# Finding the pressure that gives Se (P3_221) a target band gap

At what pressure does Se (P3_221) reach a band gap of 0.192 eV, to within 0.009 eV? To find out, we run LDA calculations in ABINIT at several settings. Before these calculations, the crystal structures had been relaxed with PBE+D3(BJ). You can choose from 0, 0.5, 1 and 1.5 GPa. Other settings cannot be run.

Our first setting is 1 GPa, which gives 0.237 eV. That is too high, and one run does not tell us which way to go, so we try 1.5 GPa next. It gives 0.191 eV. This meets the target within the tolerance. The search took two runs in total.